Which pressure gives CdTe (wurtzite) the wanted volume per atom

Finding the pressure at which the volume per atom of CdTe (wurtzite) is 33.9 Å³, within 0.2 Å³, took several r2SCAN calculations in GPAW, which I describe below. Bear in mind that the calculations can be set up at 0, 1.5, 3, 4.5 and 6 GPa and at no other settings.

My starting point was 4.5 GPa, and the result there was 32.0 Å³.

Since the value was too low and pressure lowers the volume per atom, the sensible next step was 3 GPa. It gave 32.8 Å³.

On a straight line through the previous two points the target falls at about 0.9 GPa. Taking the nearest setting, 1.5 GPa, gave 33.8 Å³.

Since this lies within the tolerance, the search was complete after three runs.